Adjusting biaxial strain in the (0001) plane to reach a chosen minimum direct gap in AlIn3O6 (R3)

I wanted to find the biaxial strain in the (0001) plane at which the minimum direct gap of AlIn3O6 (R3) reaches 3.114 eV, within 0.010 eV, using HSE03 calculations in VASP 6.6.1. The crystal structures were relaxed beforehand with PBE. In this setup, runs are possible only at -1.6, -0.8, 0, +0.8 and +1.6 %.

Starting point: 0 %, result 2.991 eV. With the value too low and only one run done, I chose −1.6 % as a probe. It gave 3.116 eV. The result lies within the tolerance of the target, so no further runs are needed.